Our task is to locate the biaxial strain in the (11-20) plane that brings the in-plane stress of TaNbC (P-3m1) to -7.82 GPa, within 0.80 GPa, by means of r2SCAN calculations in the unnamed plane-wave code. Runs may be carried out at -1.5, -0.75, +0.75 and +1.5 %, and at no other settings.

The calculation at -0.75 %, our starting point, gives -3.59 GPa.

Because more stretching needs more tensile stress, a result that is too high tells us on which side of the current setting to look. The next run uses -1.5 % and yields -8.13 GPa. The result therefore meets the target within the tolerance. In total, two runs were needed.